# Matching a target band gap within crystals of space group P3m1

I looked for a crystal among 13 crystals of space group P3m1 whose band gap is 1.63 eV, allowing 0.10 eV either way, using PBE0@PBE in GPAW 26.7.0 on one candidate at a time. I used structures relaxed with PBE as input for these calculations.

The candidates and their mean atomic masses, which are already known:

```
candidate     mean atomic mass (u)
Cd4Te3Se                    113.93
ZrSiC2                       35.83
Al2GaBN4                     23.82
Al7GaN8                      23.17
MgZn5O6                      37.27
Zn5CdS6                      52.64
MgZnSe2                      61.91
Al3SbAs2                     58.76
MgCd2Te2Se                   97.22
Zn5CdTe6                    100.41
Rb2Al2BiSbO7                 51.36
MgCd3Se4                     84.68
Zn5CdSe6                     76.09
```

Earlier results for crystals of space group P3m1 show that those with a higher mean atomic mass mostly have a smaller band gap. I use this to guide the choice. The first run, on Al7GaN8, gives 5.35 eV. The result is too high. Next is Zn5CdTe6, whose mean atomic mass is higher at 100.41 u, and it gives 2.30 eV. To bring the value down I go to a higher mean atomic mass: Cd4Te3Se at 113.93 u gives 1.67 eV. This crystal meets the target within the tolerance, and I stopped after three runs.